Target: a formation energy of -0.97 eV/atom, within 0.10 eV/atom, among 15 crystals of space group C2/c. Each candidate is calculated separately with PBEsol in VASP.

Here is the mean nearest-neighbour distance for each candidate, taken from earlier calculations.

```json
[
  {"candidate": "Nb2O5", "mean nearest-neighbour distance (Å)": 1.86},
  {"candidate": "ZnGeO3", "mean nearest-neighbour distance (Å)": 1.81},
  {"candidate": "CuAg2O3", "mean nearest-neighbour distance (Å)": 1.97},
  {"candidate": "InCuSi2O6", "mean nearest-neighbour distance (Å)": 1.69},
  {"candidate": "GaCuSi2O6", "mean nearest-neighbour distance (Å)": 1.67},
  {"candidate": "Na3BS3", "mean nearest-neighbour distance (Å)": 2.24},
  {"candidate": "MgGeO3", "mean nearest-neighbour distance (Å)": 1.80},
  {"candidate": "NaFeSn2O6", "mean nearest-neighbour distance (Å)": 2.02},
  {"candidate": "SrZnSi2O6", "mean nearest-neighbour distance (Å)": 1.75},
  {"candidate": "Sc3Ga2InN6", "mean nearest-neighbour distance (Å)": 2.17},
  {"candidate": "CoIr2", "mean nearest-neighbour distance (Å)": 2.58},
  {"candidate": "LiTaSiO5", "mean nearest-neighbour distance (Å)": 1.75},
  {"candidate": "AlCuSi2O6", "mean nearest-neighbour distance (Å)": 1.65},
  {"candidate": "GeSn3", "mean nearest-neighbour distance (Å)": 2.85},
  {"candidate": "Ta2VC3", "mean nearest-neighbour distance (Å)": 2.13}
]
```

Earlier results for crystals of space group C2/c show that those with a larger mean nearest-neighbour distance mostly have a higher formation energy as well. That guides which candidate to try. AlCuSi2O6 goes first and comes out at -2.51 eV/atom. Too low. Going to a larger mean nearest-neighbour distance, I picked Sc3Ga2InN6 (2.17 Å), which gives -1.02 eV/atom. That is the one. Finished after two runs.